This search concerns TiC (rock salt): which pressure brings its density to 5.16 g/cm³, within 0.01 g/cm³? Each run is a calculation with PBEsol in VASP. Runs can be carried out at the following settings only: 0, 4, 8 and 12 GPa.

At 0 GPa, the first calculation yields 5.02 g/cm³. The value obtained is too low. Physically, pressure raises the density. The search accordingly proceeds to 8 GPa, with a result of 5.17 g/cm³. The target is reached at 8 GPa, where the value is 5.17 g/cm³.